The aim here is to find the strain along [100] under uniaxial stress at which CuAg (P4/mmm) has a uniaxial stress of -1.880 GPa, to within 0.200 GPa. The runs were done with r2SCAN in VASP. Bear in mind that we can only look at -2, -1, +1 and +2 %, since those are the settings for which runs can be done here.

A first calculation at +1 % yields 0.948 GPa. The value so far is too high. Since more stretching needs more tensile stress, the next setting to try is -1 %, which gives -0.800 GPa. From the last two runs, a linear estimate places the target at about -2.2 %. At -2 %, the closest available setting, the result is -1.911 GPa. The search is finished: the result lies within the tolerance, reached in three runs.